Which of 8 crystals that contain calcium has a formation energy of -0.742 eV/atom, within 0.100 eV/atom? The formation energy is calculated with r2SCAN in VASP, one candidate at a time. The following values of mean nearest-neighbour distance come from earlier calculations on the candidates.

| candidate | mean nearest-neighbour distance (Å) |
|---|---|
| CaMg2AsP (P3m1) | 2.6886 |
| Ca3ZrHfO7 (I4mm) | 2.1364 |
| Ca2MgPN (P4/mmm) | 2.4066 |
| Ca2LuRuO6 (C2/m) | 2.0534 |
| Ba3CaTa2O9 (P6_3/mmc) | 2.1666 |
| Ca2ScVO6 (P4/mmm) | 2.0477 |
| CaMg2SbN (P4/mmm) | 2.4201 |
| CaPt (P2_13) | 2.9305 |

The choice among crystals that contain calcium is guided by earlier results. Within crystals that contain calcium, a larger mean nearest-neighbour distance mostly comes with a higher formation energy.

First, CaMg2AsP is calculated: -1.138 eV/atom. The target lies above this value, so CaPt, at a larger mean nearest-neighbour distance of 2.9305 Å, is calculated next: -0.753 eV/atom. The search ends with this crystal, which meets the target of -0.742 eV/atom after two runs.